Looking for a target work function among sheets that contain titanium

Using PBEsol in Quantum ESPRESSO 7.5, we calculate the work function of 16 sheets that contain titanium one by one until one comes within 0.050 eV of 5.526 eV.

For each candidate, the mean nearest-neighbour distance is already known from earlier calculations:

| candidate | mean nearest-neighbour distance (Å) |
|---|---|
| TiSeS | 2.44 |
| TiVO4 | 1.93 |
| TiWSe4 | 2.52 |
| Zr2TiWSe8 | 2.57 |
| TiMoSe2S2 | 2.44 |
| TiNbMoS6 | 2.40 |
| TiPBr | 2.47 |
| TiBr3 | 2.53 |
| ZrHfTiSe6 | 2.59 |
| Ti2Te3S | 2.57 |
| TiBrO | 2.19 |
| Ti2SeS3 | 2.41 |
| HfTiSe2S2 | 2.49 |
| TiWTe2Se2 | 2.58 |
| ZrTiSe4 | 2.57 |
| Ti2MoS6 | 2.39 |

For sheets that contain titanium, earlier results suggest that the mean nearest-neighbour distance and the work function tend to move in opposite directions: a larger mean nearest-neighbour distance mostly means a smaller work function. That guides which candidate to try. Our first calculation is for Ti2MoS6. The result is 6.057 eV. Too high, so the next candidate should have a larger mean nearest-neighbour distance. We take ZrHfTiSe6 (2.59 Å) and get 5.225 eV. From the last two results, a straight line suggests a mean nearest-neighbour distance of about 2.52 Å. Among the remaining crystals, TiWSe4 with 2.52 Å is closest. It gives 5.512 eV. With 5.512 eV, TiWSe4 is within range of 5.526 eV. The search needed three runs.